This part concerns ZrHfN2 (P-6m2). Using PBE calculations in VASP, I search for the biaxial strain in the (11-20) plane at which its strain normal to the plane is -1.4 %, give or take 0.2 %. I can only run calculations at the following settings: -3, -1.5, +1.5 and +3 %.

My first calculation was at -1.5 %. The result is 0.9 %. The value so far was too high. Since a crystal that is stretched in a plane usually gets thinner across it, I moved to +1.5 %, on the side this points to, and obtained -0.8 %.

The linear estimate from the last two runs is about +2.6 %. At +3 %, the nearest setting I can use, the result is -1.5 %. With that, the target of -1.4 % is met within the tolerance, after three runs in total.

The runs described in this report are summarised below in the order they were made.

```
strain (%)  normal strain (%)
-1.5                      0.9
1.5                      -0.8
3                        -1.5
```